### Adjusting the strain along [100] under uniaxial stress to set the mean nearest-neighbour distance of BaSrTi2O6 (P4mm)

Using r2SCAN+D3(BJ) in the unnamed code, we seek the strain along [100] under uniaxial stress for which the mean nearest-neighbour distance of BaSrTi2O6 (P4mm) comes to 2.0834 Å, allowing a tolerance of 0.0009 Å. Runs were possible at -1.2, 0, +1.2 and +2.4 % and at no other settings, which limits the question to these points.

We begin at -1.2 %, which yields 2.0702 Å. The value so far was too low. Because stretching a crystal usually moves its atoms apart, the next run used +1.2 %, which gave 2.0839 Å. The value is therefore acceptable, and the search concludes after two runs in total.